Locating the thickness of a film with (110) faces at which InN (zinc blende) attains a given electron affinity

At what thickness of a film with (110) faces does the electron affinity of InN (zinc blende) reach 4.61 eV, within 0.01 eV? We answer this with PBE calculations in GPAW. All structures used here were relaxed beforehand with PBEsol. Runs are limited to 5.3, 7.1, 8.8 and 10.6 Å, and no intermediate settings are available.

At 8.8 Å, the starting point, the result is 4.71 eV. As the result is too high and the direction of change is not yet known, a second calculation follows at 10.6 Å. It yields 4.75 eV. The last step went the wrong way, so the next run is at 7.1 Å, on the other side. It gives 4.61 eV. The result is within the tolerance of the target value, so no further runs are needed.